**Selecting from crystals of space group Cm by effective hole mass**

This search aims to identify, among 14 crystals of space group Cm, one whose effective hole mass equals 0.267 mₑ within 0.050 mₑ. The effective hole mass of each candidate is computed individually with rev-vdW-DF2 in VASP 6.6.1.

The following table gives, for each candidate, the band gap taken from earlier calculations.

```
candidate,band gap (eV)
Mo4TeSe7,0.8
HfPtSnS6,1.1
W4Se5S3,0.9
Mo4Se5S3,0.8
HfSn2SeS5,0.4
ZnSn7O8,0.5
MgPbSe2,0.6
Al2B3PN4,0.4
WMoTe2Se2,0.8
In4TeSeS2,0.4
Sn8Se5S3,0.7
Sn3Se2S4,0.7
Ga4Te2SeS,0.4
Bi5SbS9,0.5
```

For crystals of space group Cm, the effective hole mass is mostly larger where the band gap is larger, according to earlier results. This relation informs the selection.

The first candidate is W4Se5S3, with a calculated effective hole mass of 0.839 mₑ. As the value is too high, a candidate with a smaller band gap is selected, namely Sn8Se5S3, with 0.7 eV. Its result is 0.300 mₑ. This crystal is therefore the one sought, and the search ends here.